Of 10 crystals that contain sodium, we looked for one with a maximum zone-centre phonon frequency without LO shift of 385.1 cm⁻¹ to within 20.0 cm⁻¹, calculating the maximum zone-centre phonon frequency without LO shift with MACE-MPA-0 in MACE for one candidate at a time. Each candidate's volume per atom, taken from earlier calculations, is given in the table.

| candidate | volume per atom (Å³) |
|---|---|
| NaTa2BiO6 (Fm-3m) | 13.1 |
| NaCuBrCl (R3m) | 23.8 |
| NaLaPb2O6 (I-42m) | 14.9 |
| Rb2NaSbI6 (P4/mmm) | 47.2 |
| Na2La2SeO3 (Imm2) | 22.2 |
| NaLaZr2O6 (P4/mmm) | 14.4 |
| Na2NbAgO4 (P-6m2) | 14.5 |
| NaScZr2O6 (P4/mmm) | 13.8 |
| NaLaRu2O6 (P4/mmm) | 12.5 |
| NaLi2CuO2 (I4mm) | 12.1 |

In earlier results for crystals that contain sodium, the maximum zone-centre phonon frequency without LO shift was mostly lower when the volume per atom was larger. The candidates were chosen with this in mind. The maximum zone-centre phonon frequency without LO shift of NaLi2CuO2, the first candidate, was 625.4 cm⁻¹. Since the result was too high, we chose Na2La2SeO3, with a larger volume per atom of 22.2 Å³. It gave 417.5 cm⁻¹. A straight line through the last two results put the target at a volume per atom of about 23.8 Å³. Of those left, NaCuBrCl came nearest, at 23.8 Å³, and gave 192.9 cm⁻¹. The results from three runs and the search rule narrowed the volume per atom of the wanted crystal to between 22.2 Å³ and 23.8 Å³. No untried candidate fell inside those bounds, so the search ended without a find. The closest value obtained was 417.5 cm⁻¹, for Na2La2SeO3.